**On the biaxial strain in the (0001) plane required for a given mean nearest-neighbour distance of Mg3Pb5SeS7 (R3m)**

The aim was a mean nearest-neighbour distance of 2.851 Å for Mg3Pb5SeS7 (R3m), to within 0.002 Å, by adjusting the biaxial strain in the (0001) plane. The calculations used PET-MAD-S 1.6 in UPET 0.3.1. Runs are possible at -0.8, 0, +0.8 and +1.6 % and at no other settings.

At 0 %, the calculation gives 2.838 Å. Because stretching a crystal usually moves its atoms apart, and the current value is too low, the appropriate next step is +1.6 %. The run there gives 2.857 Å. Drawing a straight line through the two most recent points puts the target near +1.09 %, so the next run is at +0.8 %, the closest setting available, and it yields 2.848 Å. The search ends without a suitable setting. The target of 2.851 Å lies between the results for +0.8 % and +1.6 %, which are neighbouring settings, but neither result falls within the tolerance. The closer of the two is +0.8 %, with 2.848 Å. A linear interpolation between the two results reaches the target at roughly +1.07 %.